We search 12 crystals that contain copper for a maximum zone-centre phonon frequency without LO shift of 423.4 cm⁻¹, allowing 10.0 cm⁻¹. The candidates are calculated one after another with PET-MAD-S 1.6, using UPET 0.3.1. We begin from earlier calculations, which give the following mean nearest-neighbour distance for the candidates.

| candidate | structure | mean nearest-neighbour distance (Å) |
|---|---|---|
| In8CuAg3 | C222 | 2.859 |
| MgCuHg | Imma | 2.701 |
| LuCuHgAs2 | P3m1 | 2.608 |
| SrCaCu2P2 | P-3m1 | 2.594 |
| CuCSN | P6_3mc | 1.469 |
| Cu2AgSn | R-3m | 2.673 |
| CuAuPt2 | Heusler | 2.705 |
| NbCu | P4/nmm | 2.655 |
| Cu2GeTe2S | P3m1 | 2.646 |
| Ba2Cu2AsP | P-6m2 | 2.758 |
| AlCuAu2 | I-4m2 | 2.710 |
| Al3Cu4Ag3 | P3m1 | 2.627 |

Among crystals that contain copper, a larger mean nearest-neighbour distance mostly goes with a lower maximum zone-centre phonon frequency without LO shift, according to earlier results. We use this to choose the next candidate.

We begin with LuCuHgAs2. Its maximum zone-centre phonon frequency without LO shift comes out as 202.3 cm⁻¹.

Too low. A smaller mean nearest-neighbour distance should help, so the next candidate is SrCaCu2P2, with a mean nearest-neighbour distance of 2.594 Å. It gives 267.4 cm⁻¹.

The result is below the target. We therefore turn to a crystal with a smaller mean nearest-neighbour distance, namely CuCSN (1.469 Å), and obtain 2004.6 cm⁻¹.

The search therefore ends without a match. Taken together, the results so far and the rule that guided the search place the mean nearest-neighbour distance of the wanted crystal between 1.469 Å and 2.594 Å, yet none of the untried candidates falls in that range. The nearest value came from SrCaCu2P2, at 267.4 cm⁻¹. This conclusion rests on three runs.